### Biaxial strain in the (001) plane that gives Na3AlP2 (Ibam) the wanted minimum direct gap

At which biaxial strain in the (001) plane does the minimum direct gap of Na3AlP2 (Ibam) come to 3.83 eV? The answer is found by calculations with GLLB-SC in GPAW. A deviation of up to 0.01 eV is accepted. Structure relaxation was done in a separate step with r2SCAN. Calculations are restricted to the settings -4.5, -3, -1.5 and 0 %.

At 0 %, the first run gives 3.63 eV. An extreme setting was used first. Its result is too low. This leaves the settings on one side only. The workflow selects -3 % from them and obtains 3.77 eV. A linear estimate from the last two runs puts the target near -4.3 %. The closest setting that can be used is -4.5 %. It gives 3.83 eV. This value lies within the tolerance. The search is complete after three runs.